At which share of Sn replaced by Pb does the lattice parameter b of Pd2GeSn (Pmn2_1) come to 6.532 Å, within 0.020 Å? This was answered with PET-OMAD-S calculations in UPET 0.3.1. Runs were possible only at 0, 25, 50, 75 and 100 %.

A first calculation at 75 % returned 6.403 Å.

Since the result was too low and the direction was not yet known, a run at 50 % was added. It returned 6.308 Å.

The last step went the wrong way, so the next run was at 100 %, on the other side. It gave 6.524 Å.

This was close enough to 6.532 Å to end the search. In total it took three runs.